## Finding a crystal with a chosen density of states near the Fermi level among crystals that contain gallium

Here we search among 11 crystals that contain gallium for a density of states near the Fermi level of 0.18 states/eV per atom. A result within 0.01 states/eV per atom counts as a match. We calculate the candidates one after another with LDA in SIESTA 5.4.2. These calculations did not relax the structures themselves. The structures had already been relaxed with rev-vdW-DF2. The following table gives the mean atomic mass of each candidate. These values are known before the search begins.

| candidate | structure | mean atomic mass (u) |
|---|---|---|
| GaInO2 | P4mm | 54 |
| GaGeBiTe4 | R3m | 123 |
| GaGe2SbTe5 | P3m1 | 108 |
| Ga3InSbN3 | P3m1 | 61 |
| Ga2Pb2Te5 | P-3m1 | 132 |
| KGaO2 | P4/mmm | 35 |
| GaBPN | P3m1 | 31 |
| GaGeSbTe4 | R3m | 111 |
| MnGa2S4 | R3m | 46 |
| CsGaO2 | P4/mmm | 59 |
| Ga3Sb2N | Immm | 78 |

Among crystals that contain gallium, a higher mean atomic mass mostly goes together with a higher density of states near the Fermi level, as earlier results show. This gives us a useful hint for choosing the next candidate.

First we take Ga3Sb2N, for which the density of states near the Fermi level is 0.29 states/eV per atom.

Since the value exceeds the target, the next candidate should have a lower mean atomic mass. The calculation for KGaO2, whose mean atomic mass is 35 u, gives 0.17 states/eV per atom.

That is within the tolerance, which means we have found the crystal we wanted.